Which biaxial strain in the (0001) plane gives AlN (wurtzite) the density we want?

Calculations with PBEsol, run in Quantum ESPRESSO 7.5, are used here to find the biaxial strain in the (0001) plane that brings the density of AlN (wurtzite) to 3.184 g/cm³ within 0.009 g/cm³. Here the choice is restricted: a run can be set up at 0, +1.5, +3 and +4.5 %, but nowhere else.

To begin with, a calculation at 0 % yields 3.248 g/cm³. The result so far is too high, and physics points the way: stretching a crystal usually lowers its density. Moving accordingly to +3 % gives 3.123 g/cm³.

The last two points, joined by a straight line, suggest about +1.5 %. Taking the nearest setting, +1.5 %, the result is 3.182 g/cm³. That is within the tolerance, so the search ends after three runs.